### Searching crystals that contain indium for a crystal with the formation energy I need

Out of 13 crystals that contain indium, which one has a formation energy of -1.8726 eV/atom within 0.0500 eV/atom? Candidates are calculated one at a time with PBE in VASP 6.6.1 to answer this.

Earlier calculations already give the mean nearest-neighbour distance for every candidate, as listed here:

| candidate | structure | mean nearest-neighbour distance (Å) |
|---|---|---|
| Mn6GaInC2 | P4/mmm | 2.09 |
| GaIn5P6 | P31m | 2.50 |
| AlIn | R-3m | 3.11 |
| Al3InP4 | Amm2 | 2.40 |
| InAg4 | Ccce | 2.83 |
| Ga4In2Sb4AsP | Pm | 2.59 |
| Ga2InAg | C2/m | 2.96 |
| Al8In3Pb | P-3m1 | 2.91 |
| TiInCN | P4/mmm | 2.23 |
| V3InO6 | R3 | 1.77 |
| Ga2InP3 | Cm | 2.41 |
| Sc2Al3InN6 | Amm2 | 2.06 |
| InAg6Sn | P4/mmm | 3.00 |

For crystals that contain indium, earlier results show that the formation energy is mostly higher where the mean nearest-neighbour distance is larger, so the search follows that trend.

The search begins with Ga2InP3, for which the formation energy is -0.3237 eV/atom. As the result lies above the target, the search continues with V3InO6, where the mean nearest-neighbour distance is smaller at 1.77 Å, and obtains -1.8973 eV/atom. This is the one we were after, which ends the search after two runs.